**Selection among crystals of three elements by minimum direct gap**

The target is a minimum direct gap of 3.026 eV, within 0.100 eV. The candidates are 14 crystals of three elements. One candidate at a time is calculated with HSE06 in VASP. Relaxation of the structures was done separately, with PBEsol.

The mean atomic mass of each candidate is already known. The table lists it.

<table>
<tr><th>candidate</th><th>structure</th><th>mean atomic mass (u)</th></tr>
<tr><td>ScTaO4</td><td>I-4m2</td><td>48.32</td></tr>
<tr><td>CdPbS2</td><td>Pmn2_1</td><td>95.93</td></tr>
<tr><td>ZrSeO</td><td>P2_13</td><td>62.06</td></tr>
<tr><td>ScNbO4</td><td>P2/c</td><td>33.64</td></tr>
<tr><td>Ba3SeS2</td><td>P-3m1</td><td>92.51</td></tr>
<tr><td>LiNbS2</td><td>P6_3/mmc</td><td>40.99</td></tr>
<tr><td>Si3SnO8</td><td>Cmmm</td><td>27.58</td></tr>
<tr><td>Sn6SeS5</td><td>Amm2</td><td>79.29</td></tr>
<tr><td>Ca3ZnF8</td><td>Cmmm</td><td>28.13</td></tr>
<tr><td>LiTaO3</td><td>R3c</td><td>47.18</td></tr>
<tr><td>K5AgTe3</td><td>P-62m</td><td>76.24</td></tr>
<tr><td>Mg4CdS5</td><td>I-4m2</td><td>36.99</td></tr>
<tr><td>HfTi3O8</td><td>P-42m</td><td>37.51</td></tr>
<tr><td>TiGe2O6</td><td>C2/c</td><td>32.12</td></tr>
</table>

The choice of candidate follows a rule for crystals of three elements. In earlier results, a higher mean atomic mass mostly came with a smaller minimum direct gap.

The search starts with Ca3ZnF8. The result is 8.021 eV.

This is above the target. The next candidate should have a higher mean atomic mass. The choice is Ba3SeS2 (92.51 u), which gives 3.087 eV.

This result meets the target of 3.026 eV. The search ends with this crystal.